# Zr4ZnPt (C2/m): finding the biaxial strain in the (001) plane that gives the wanted mean nearest-neighbour distance

The question is at which biaxial strain in the (001) plane the mean nearest-neighbour distance of Zr4ZnPt (C2/m) reaches 2.9160 Å, within 0.0020 Å. I answered it with calculations using PW91 in SIESTA. Keep in mind that calculations could only be done for -1, 0, +1 and +2 %.

I began at 0 % and got 2.9002 Å. Given that stretching a crystal usually moves its atoms apart and that the result is too low, +2 % is next. That run returned 2.9263 Å.

A straight line through the last two runs reaches the target at about +1.2 %. The nearest available setting is +1 %, which gives 2.9165 Å. Close enough: the result is within tolerance, and three runs were needed in total.

All runs in one place, in the order they were done:

\begin{tabular}{lr}
\hline
strain (\%) & mean nearest-neighbour distance (Å) \\
\hline
0 & 2.9002 \\
2 & 2.9263 \\
1 & 2.9165 \\
\hline
\end{tabular}